## Selecting from films that contain zinc by work function

We search 10 films that contain zinc for one with a work function of 4.129 eV to within 0.030 eV, running AM05 calculations in SIESTA one candidate at a time. For each candidate, the mean nearest-neighbour distance is known from earlier calculations and appears below.

| candidate | crystal structure | film | mean nearest-neighbour distance (Å) |
|---|---|---|---|
| ZnAl4Cu(100) | I422 | 12.4 Å | 2.52 |
| VZn3(111) | Cu3Au type | 6.5 Å | 2.59 |
| Zn3SeO2(10-10) | – | 8 Å, Se at the surface | 2.03 |
| ZnSnSb2(110) | I-42d | 6.6 Å | 2.70 |
| Mg3Zn5Al2(100) | – | 8 Å, Al at the surface | 2.69 |
| Mg3Zn5In2(100) | – | 8 Å, In at the surface | 2.75 |
| Li2ZnPd4Sn(110) | – | 9 Å, Zn at the surface | 2.57 |
| MgZn3O4(010) | Amm2 | 3.9 Å | 1.91 |
| LiZn2Hg(0001) | – | 7 Å, Zn at the surface | 2.73 |
| Ti3ZnFe2(110) | – | 12 Å, Zn at the surface | 2.51 |

Earlier results for films that contain zinc show that those with a larger mean nearest-neighbour distance mostly have a smaller work function. We use this to guide the choice.

1. The search begins with MgZn3O4(010), which gives 4.916 eV.
2. Too high. We move to Ti3ZnFe2(110), whose mean nearest-neighbour distance is larger at 2.51 Å, and get 4.309 eV.
3. A linear estimate from the last two results points to a mean nearest-neighbour distance near 2.69 Å. Among those left, Mg3Zn5Al2(100) is closest with 2.69 Å, and its result is 4.066 eV.
4. Linear estimate from the last two results: a mean nearest-neighbour distance of about 2.64 Å. The nearest remaining candidate is VZn3(111), with 2.59 Å, and it gives 3.671 eV.
5. With VZn3(111), the result went the wrong way, so the mean nearest-neighbour distance clearly is not the whole story. We keep searching. With the result below the target, the next choice is ZnAl4Cu(100), which has a smaller mean nearest-neighbour distance of 2.52 Å. Its result is 4.109 eV.

This crystal is the one we were looking for, and the search stops here.